Finding the right formation energy among crystals of space group Pnma

Our candidates are 14 crystals of space group Pnma. The goal is a formation energy of -3.34 eV/atom, within 0.10 eV/atom. Each calculation uses PBE in SIESTA 5.4.2 and covers one crystal.

From earlier calculations, each candidate has a known volume per atom. The table collects them.

\begin{tabular}{lr}
\hline
candidate & volume per atom (Å³) \\
\hline
TaGe2 & 17.424 \\
YAlO3 & 10.497 \\
NiSi & 12.267 \\
LaScO3 & 13.552 \\
VGe2 & 15.788 \\
MoGe2 & 16.262 \\
VS & 13.734 \\
LiHgTe & 24.217 \\
TiAl & 16.325 \\
PdSi & 15.154 \\
FeAs & 13.899 \\
SrSnO3 & 14.029 \\
LiTaO3 & 10.675 \\
TiB & 10.696 \\
\hline
\end{tabular}

We can lean on earlier results for crystals of space group Pnma. In those, crystals with a larger volume per atom mostly had a higher formation energy. The choice follows this trend. The first candidate is NiSi. Its formation energy comes out as -0.49 eV/atom. The result is too high. We move to a smaller volume per atom and take LiTaO3 (10.675 Å³). It gives -2.74 eV/atom. Too high. The next candidate should have a smaller volume per atom. We choose YAlO3, whose volume per atom is 10.497 Å³, and get -3.38 eV/atom. That is close enough to -3.34 eV/atom. This crystal is the one we wanted.